## Screening films that contain gallium for a target ionisation energy

This entry follows a search through 12 films that contain gallium for an ionisation energy of 5.215 eV, within 0.050 eV. Each candidate is calculated in turn with r2SCAN+rVV10, using VASP 6.6.1. Before these calculations, all structures had been relaxed with PBE. Earlier calculations have already provided the band gap for all candidates. They are:

```json
[
  {"candidate": "AlGa2N3(11-20)", "crystal structure": "P3m1", "film": "9.5 Å", "band gap (eV)": 2.10},
  {"candidate": "Ga3SbP2(010)", "crystal structure": "Imm2", "film": "12.2 Å", "band gap (eV)": 0.68},
  {"candidate": "GaP(11-20)", "crystal structure": "–", "film": "8 Å, P at the surface", "band gap (eV)": 1.99},
  {"candidate": "GaAlSb2(11-20)", "crystal structure": "P3m1", "film": "6.6 Å", "band gap (eV)": 0.64},
  {"candidate": "GaAlN2(11-20)", "crystal structure": "P3m1", "film": "6.3 Å", "band gap (eV)": 2.54},
  {"candidate": "Ga5Sb3As2(11-20)", "crystal structure": "R3m", "film": "8.5 Å", "band gap (eV)": 0.94},
  {"candidate": "Sc4Al3Ga2N9(10-10)", "crystal structure": "–", "film": "8 Å, Ga at the surface", "band gap (eV)": 0.24},
  {"candidate": "AlGaAsN(11-20)", "crystal structure": "R3m", "film": "5.3 Å", "band gap (eV)": 0.83},
  {"candidate": "Ga2SbP(11-20)", "crystal structure": "–", "film": "8 Å, Sb at the surface", "band gap (eV)": 1.48},
  {"candidate": "Al5Ga3In2N10(11-20)", "crystal structure": "–", "film": "8 Å, In at the surface", "band gap (eV)": 1.56},
  {"candidate": "Al3GaSb3As(11-20)", "crystal structure": "R3m", "film": "10.8 Å", "band gap (eV)": 0.79},
  {"candidate": "Ga3SbAs2(010)", "crystal structure": "Imm2", "film": "18.8 Å", "band gap (eV)": 0.63}
]
```

The choice is guided by earlier results for films that contain gallium, where the ionisation energy is mostly higher when the band gap is larger. A first calculation for AlGaAsN(11-20) gives an ionisation energy of 5.052 eV. Too low. We move to a larger band gap and try Ga5Sb3As2(11-20) (0.94 eV), which gives 4.933 eV. That went the wrong way: Ga5Sb3As2(11-20) is further from the target, which shows that the band gap doesn't decide everything. We carry on. Since that is too low, we pick Ga2SbP(11-20), whose band gap is larger at 1.48 eV. Its result is 5.217 eV. Ga2SbP(11-20) comes out at 5.217 eV, close enough to 5.215 eV. In all, the search needed three runs.